Search over isotropic strain for a target volume per atom in HfO2 (fluorite)

The aim here is to find the isotropic strain at which the volume per atom of HfO2 (fluorite) reaches 11.67 Å³ within 0.07 Å³, using PBEsol calculations in the unnamed code. Runs are available at -3, -2.5, -2, -1.5, -0.5, 0, +1, +1.5, +2, +2.5 and +3 % and at no other settings, which means the setting in question can only be one of these.

Starting at 0 %, the calculation gives 10.69 Å³. It is known that a stretched lattice has more volume per atom. With the current value too low, this pointed the search toward +2 %, and the run there gave 11.35 Å³. A straight line through the last two runs reaches the target at about +2.97 %, so the nearest available setting, +3 %, is taken next and gives 11.68 Å³. The result is within the tolerance of the target, which concludes the search.